# Target formation energy in crystals of space group Pmm2

Goal: find one of 17 crystals of space group Pmm2 with a formation energy of −0.5671 eV/atom, within 0.1000 eV/atom. Candidates are calculated one by one with PBE in the unnamed plane-wave code.

For each candidate, the mean nearest-neighbour distance is known from earlier calculations. The table shows these values.

```
candidate     mean nearest-neighbour distance (Å)
Ba2SrZr3O9                                  2.249
ZrTiNb2Si4                                  2.615
Zr3TiO8                                     2.000
TiSnPb2S6                                   2.469
CuAu5Sn2                                    2.795
ZrSnPb2O6                                   2.145
Ti5Ta3Si8                                   2.604
RhIr5                                       2.721
NbWCN                                       2.212
TiCo2RuSi8                                  2.321
AlAg6As                                     2.870
NbCo2Ni                                     2.464
Si2GeC                                      2.097
BaSrHfPbO6                                  2.235
ScNbPb2O6                                   2.038
Co5Pd3Si2Ge2                                2.375
YGaIn2N4                                    2.281
```

The search relies on a rule for crystals of space group Pmm2. From earlier results, those with a larger mean nearest-neighbour distance mostly show a higher formation energy.

1. The search begins with BaSrHfPbO6, which gives −2.4604 eV/atom.
2. This falls short. The next candidate, ZrTiNb2Si4, has a larger mean nearest-neighbour distance of 2.615 Å. Its result is −0.4465 eV/atom.
3. A linear estimate from the last two results gives a mean nearest-neighbour distance of about 2.592 Å. The closest remaining candidate is Ti5Ta3Si8, at 2.604 Å. The result is −0.4165 eV/atom.
4. The result for Ti5Ta3Si8 moved away from the target, against the rule of thumb. So mean nearest-neighbour distance is not all that counts. The search goes on. Since the value was above the target, we chose a crystal with a smaller mean nearest-neighbour distance. The choice was TiSnPb2S6, at 2.469 Å, which gave −0.6028 eV/atom.

This crystal is the match. The search took four runs.